Solution sheet: effective electron mass of crystals of three elements

Among 9 crystals of three elements, which one has an effective electron mass of 0.11 mₑ, within 0.01 mₑ? Calculations with LDA in Elk 10.4.9 check one candidate at a time. Relaxation of the structures was done earlier, with r2SCAN.

We already have the band gap of each candidate from earlier calculations. They are listed below.

```
candidate     structure  band gap (eV)
TaAlPt     half-Heusler            0.5
Th2SeN2          I4/mmm            1.7
YGaN2             P-4m2            0.3
TaTlPt     half-Heusler            1.0
TaInPt     half-Heusler            0.9
TaGaPt     half-Heusler            0.9
ScAl3N4           Pm-3m            1.9
NbGaPt     half-Heusler            0.4
KInBr2            P-3m1            2.5
```

Earlier results for crystals of three elements help here. In these, the effective electron mass is mostly larger when the band gap is larger. We begin with TaAlPt and get 0.13 mₑ. This is too high, so we need a smaller band gap. NbGaPt has 0.4 eV. Its result is 0.11 mₑ. This is the crystal we were looking for.